For Ga5Sb2As2P (R3m), we look for the pressure that brings the mean nearest-neighbour distance to 2.4440 Å, within 0.0030 Å. Each setting is calculated with PBE, using Quantum ESPRESSO 7.5. The available settings are 0, 1.5, 3, 4.5 and 6 GPa. Runs at other values are not possible.

At 0 GPa the result is 2.4962 Å. The value so far is too high. Since pressure usually brings the atoms closer together, the next setting should lie on the side that corrects this, so the next run uses 1.5 GPa. It gives 2.4764 Å. A linear estimate through the two latest runs points to about 4.0 GPa. Taking the nearest setting, 4.5 GPa, we obtain 2.4427 Å. This is within the tolerance, so the search stops here.